# Search over strain along [0001] under uniaxial stress for a given mean nearest-neighbour distance of BaSr2O3 (P-3m1)

This search varies the strain along [0001] under uniaxial stress for BaSr2O3 (P-3m1). The target mean nearest-neighbour distance is 2.646 Å, within 0.001 Å. Each run is a calculation with SevenNet-l3i5 in SevenNet. The available settings are -3, -2, -1 and 0 %. No other setting can be run.

Start at 0 %. The run gives 2.650 Å.

Result so far: too high. From physics, stretching a crystal usually moves its atoms apart. The search therefore continues with -1 %, which gives 2.646 Å.

This is close enough. The search stops.